The aim is to identify which of 11 crystals that contain aluminium has a density of 5.459 g/cm³, to within 0.060 g/cm³. The density is calculated with r2SCAN+D3(BJ) in VASP, one candidate at a time.

The table below gives the mean atomic mass of the candidates, known before the search begins.

| candidate | mean atomic mass (u) |
|---|---|
| Al8Te4Se3S (P3m1) | 62 |
| AlP2N3 (P-3m1) | 22 |
| Al8Te3Se3S2 (Pm) | 56 |
| Al8Sb4As3P (I-4m2) | 60 |
| Al2BP3 (P3m1) | 26 |
| AlBSbN (P-6m2) | 43 |
| AlB5N6 (P-62m) | 14 |
| AlB2Sb3 (P-3m1) | 69 |
| Al4Sb2AsP (P-42m) | 57 |
| Mg2Al2Se5 (P-3m1) | 55 |
| AlPO4 (I-42m) | 20 |

Among crystals that contain aluminium, a higher mean atomic mass has generally been found to accompany a higher density in earlier results. The selection of candidates is guided accordingly.

The search begins with AlB5N6, for which the calculation gives 2.412 g/cm³. This value is too low, so a crystal with a higher mean atomic mass is considered next: AlB2Sb3, whose mean atomic mass is 69 u. It gives 5.482 g/cm³. The deviation from the target lies within the tolerance. This crystal is accordingly the one sought, found after two runs.